## Picking a crystal by band gap from among crystals that contain tin

We have 11 crystals that contain tin, and we want the one whose band gap comes to 0.998 eV, give or take 0.040 eV. Each candidate gets its own optB88-vdW calculation in VASP. The geometry of each crystal comes from an earlier relaxation with rVV10. The table below gives the mean atomic mass of each candidate, which we know in advance.

| candidate | mean atomic mass (u) |
|---|---|
| CdSn5Se6 (Pmm2) | 98.32 |
| GaGeSnSbTe5 (P3m1) | 113.42 |
| Sn4Se3S (Cc) | 92.98 |
| CdSn5O6 (Pm) | 66.83 |
| Ge3SnSe2S2 (Pm) | 69.83 |
| GeSnF4 (P2_1) | 44.56 |
| MoSn4S10 (P-3m1) | 59.43 |
| GeSnSe2 (P2_1/m) | 87.32 |
| SnSe (Cmcm) | 98.84 |
| GeSnTe2 (Pmn2_1) | 111.63 |
| HgSnTeSe (R3m) | 131.47 |

To choose the next candidate, we lean on earlier results for crystals that contain tin, which show that those with a higher mean atomic mass mostly have a smaller band gap.

We start with Sn4Se3S, and its band gap comes out as 0.000 eV.

With the value below the target, Ge3SnSe2S2 is tried next for its lower mean atomic mass of 69.83 u. The result is 1.023 eV.

That settles it: this is the crystal we were looking for, found after two runs.